This section describes a search for the biaxial strain in the (001) plane at which the calculated band gap of Hf2SiGeO8 (P-4m2) equals 2.516 eV within 0.006 eV. All runs used LDA as implemented in SIESTA 5.4.2. The atomic positions and cell parameters used were those obtained from a previous PBEsol relaxation. Runs are available at 0, +0.5, +1 and +1.5 % and at no other settings.

The first run, at 0 %, gives 2.567 eV.

Since the first run was made at an extreme setting and the value obtained was too high, the remaining settings all lie on one side. Of these, +0.5 % is the next, and it gives 2.535 eV.

A linear estimate based on the last two points places the target near +0.80 %. We therefore ran at +1 %, the closest setting available, and obtained 2.504 eV.

Settings +0.5 % and +1 % are adjacent among those available, and the target of 2.516 eV lies between their results, yet neither result falls within the tolerance. The closer of the two is +1 %, with 2.504 eV. A linear interpolation between the two results reaches the target at about +0.81 %.